### Finding the pressure that gives Si7Ge3 (R3m) a chosen volume per atom

This section determines the pressure that brings the volume per atom of Si7Ge3 (R3m) to 20.8 Å³ within 0.1 Å³. The calculations use MACE-MPA-0 in MACE. The calculations cover only the settings 0, 1.5, 3 and 6 GPa.

At 0 GPa, the starting point, the calculation yields 21.2 Å³. The value so far is too high. Since pressure lowers the volume per atom, the next run moves to 3 GPa, which gives 20.5 Å³.

A linear estimate from the last two runs places the target near 1.7 GPa. We run at 1.5 GPa, the closest available setting, and obtain 20.9 Å³. This meets the target 20.8 Å³ within the tolerance and ends the search after three runs.

All runs from the preceding discussion appear in the table below in the order of their execution.

| pressure (GPa) | volume per atom (Å³) |
|---|---|
| 0 | 21.2 |
| 3 | 20.5 |
| 1.5 | 20.9 |